r2SCAN+rVV10 calculations in VASP 6.6.1 are run one candidate at a time to find which of 9 films with (11-20) faces has an electron affinity of 4.48 eV, within 0.04 eV. The crystal structures had been relaxed with PBEsol before these calculations. For the candidates, earlier calculations provide the band gap listed here.

```
candidate	crystal structure	film	band gap (eV)
GaInSb2(11-20)	P3m1	6.7 Å	0.6
MgZn2S3(11-20)	R3m	7.7 Å	3.4
GaInSbP(11-20)	P3m1	8.4 Å	1.1
GaInN2(11-20)	P3m1	10.1 Å	1.0
AlIn2Sb2As(11-20)	P3m1	6.6 Å	0.4
GaAlN2(11-20)	R3m	9.4 Å	2.5
GeSnTeSe(11-20)	R3m	8.4 Å	0.7
Li2Ga2SeS3(11-20)	–	8 Å, Se at the surface	2.4
In3As2P(11-20)	P3m1	8.5 Å	1.3
```

Guiding the choice here is a trend from earlier results for films with (11-20) faces, in which a larger band gap mostly comes with a smaller electron affinity.

The first candidate is Li2Ga2SeS3(11-20), with an electron affinity of 3.89 eV. GaInSbP(11-20) follows, as its band gap of 1.1 eV is smaller and the last result was too low. The result is 3.90 eV. Since the result is too low, AlIn2Sb2As(11-20) is chosen for its smaller band gap (0.4 eV). It gives 4.64 eV. The last two results, joined by a straight line, suggest a band gap near 0.6 eV. Next is GaInSb2(11-20) (0.6 eV), the closest remaining, with 4.46 eV. With the target of 4.48 eV met within the tolerance, this crystal is the one that was looked for.